Which of 8 crystals that contain magnesium has an elastic constant C11 of 192.3 GPa, within 7.0 GPa? The elastic constant C11 is calculated with MACE-MPA-0 in MACE 0.3.16 for one candidate at a time.

The table below lists the formation energy of every candidate, taken from earlier calculations.

| candidate | structure | formation energy (eV/atom) |
|---|---|---|
| MgZn2Cd2Te5 | R3m | -0.5585 |
| Mg2ZnHgS4 | I-42m | -0.9415 |
| Mg3Zn2CdSe6 | P3m1 | -0.9621 |
| MgCdGeSnO6 | R3 | -1.8512 |
| Mg2BeSeS2 | P3m1 | -1.0946 |
| LuMgHg2 | Heusler | -0.4168 |
| La3MgO | Pm-3m | -1.2447 |
| Mg3ZnSn2O8 | R-3m | -2.1820 |

Earlier results for crystals that contain magnesium show that those with a higher formation energy mostly have a lower elastic constant C11. This guides the choice of candidates. The first candidate is MgCdGeSnO6, with an elastic constant C11 of 303.7 GPa. Above target. Mg2ZnHgS4, whose formation energy is higher at -0.9415 eV/atom, gives 74.0 GPa. By a linear estimate from the last two results, the target lies at about -1.4100 eV/atom in formation energy. Next is La3MgO (-1.2447 eV/atom): 83.2 GPa. The search ended without a match. The results so far and the search rule place the wanted formation energy between -1.8512 eV/atom and -1.2447 eV/atom. No untried candidate falls in that range. The closest result was for La3MgO, at 83.2 GPa.